The question here is at which share of Ti replaced by Al the density of TiB2 (P6/mmm) reaches 3.641 g/cm³, within 0.070 g/cm³. We answer it with PET-OMAD-S calculations in UPET. The calculations are restricted to the following settings: 0, 33.3, 66.7 and 100 %.

The first run, at 33.3 %, gives 4.121 g/cm³. The first value is too high. A run at 0 % is needed to establish the direction, and it gives 4.593 g/cm³. From a straight line through the latest two values, the target falls at roughly 67 %. Running the nearest setting, 66.7 %, gives 3.646 g/cm³. The search is therefore complete after three runs.